Which of 10 crystals of three elements reaches a minimum optical phonon frequency of 36.1 cm⁻¹, within 5.0 cm⁻¹? We compute candidates one by one using PBEsol in Quantum ESPRESSO. Earlier calculations give the volume per atom for each candidate, listed in the table below.

```
candidate	structure	volume per atom (Å³)
Al2CuAg	Heusler	14.546
MnPtAs	half-Heusler	17.329
SnSiO4	I-4	17.738
LiGa2Rh	Heusler	13.368
SrPbF4	P4/mmm	16.470
TaNbMo2	Heusler	16.269
Sc2CdO4	R3m	13.142
ScAlO3	R-3	10.016
Ba2AuN	R3m	26.995
Ge2SnPb	P-4m2	30.137
```

The choice follows a trend from earlier results: in crystals of three elements, the volume per atom and minimum optical phonon frequency mostly move in opposite directions, so a larger volume per atom points to a lower minimum optical phonon frequency.

1. We begin the search at Al2CuAg, which yields 95.7 cm⁻¹.
2. Above target, so a larger volume per atom is next: MnPtAs (17.329 Å³) gives 173.7 cm⁻¹.
3. Against expectation, MnPtAs takes us further from the target. Clearly the volume per atom is not the only factor. We carry on. Since the value is too high, we try Ge2SnPb, which has a larger volume per atom (30.137 Å³). Result: 34.0 cm⁻¹.

This is the crystal we want, and the search ends.